For Sb4Te5Se (Cm), the question was at which pressure its lattice parameter b would equal 4.1391 Å, within 0.0050 Å. It was answered with PET-MAD-S 1.6+D3(BJ) calculations run in UPET 0.3.1. The calculations could be set up only at the following settings: 0, 1, 2, 3 and 4 GPa.

The starting point was 0 GPa, where the value came out as 4.1709 Å. The last value was too high. The next setting, 2 GPa, was taken from the side indicated by the fact that pressure usually shortens the lattice parameters, and the run gave 4.1160 Å.

A linear estimate from the last two runs put the target at about 1.2 GPa, so the next run was at 1 GPa, the closest setting available. It gave 4.1415 Å. Since this lay within the tolerance, the search was complete.